We look for a volume per atom of 25.193 Å³, within 0.400 Å³, among 10 crystals that contain gallium. Each candidate is calculated separately. The method is PW91, the program GPAW. The mean atomic mass is already known for every candidate. The table lists it.

| candidate | structure | mean atomic mass (u) |
|---|---|---|
| Ga4As3P | Pc | 67 |
| Ga5InSb2AsP3 | Pm | 73 |
| AlGa2As3 | P3m1 | 65 |
| Ga6Sb3AsP2 | Pm | 77 |
| Ga2CdO4 | spinel | 45 |
| GaInP2 | P-4m2 | 62 |
| GaBP2 | P3m1 | 36 |
| Ga5InAs3P3 | Pm | 65 |
| Al2GaSb2As | I-4m2 | 74 |
| Nb3Ga | Pm-3n | 87 |

For crystals that contain gallium, earlier results link mean atomic mass and volume per atom. Where the mean atomic mass is higher, the volume per atom is mostly larger too. This helps us pick candidates. Our first choice is GaBP2. The calculated volume per atom is 16.280 Å³. The value is below the target. Next comes GaInP2, whose mean atomic mass is higher at 62 u. The result is 23.635 Å³. A linear estimate through the two most recent results gives a mean atomic mass of about 68 u. Of the candidates still available, Ga4As3P lies nearest at 67 u, and its result is 23.188 Å³. This goes against our guide. The result for Ga4As3P is further from the target. Clearly the mean atomic mass does not decide everything. The search goes on. Since the value lies below the target, we choose Ga5InSb2AsP3 for its higher mean atomic mass, 73 u. Its result is 25.167 Å³. The result is close enough to 25.193 Å³, and the search stops here.